r2SCAN calculations in VASP are used to find at which strain along [100] under uniaxial stress the transverse strain of PdPt3Si2Ge2 (Pm) equals 0.26 %, within 0.05 %. Calculations can be carried out only at the following settings: -1.6, -0.8, +0.8 and +1.6 %.

Starting at -1.6 %, the result is 0.54 %.
Physically, a crystal that is stretched in one direction usually shrinks across it. The value so far being too high, the next run uses +0.8 % and produces -0.26 %.
From a linear estimate through the last two runs, the target lies near -0.76 %. The run at -0.8 %, the closest available, gives 0.26 %.
The search is complete, since this value is within the tolerance.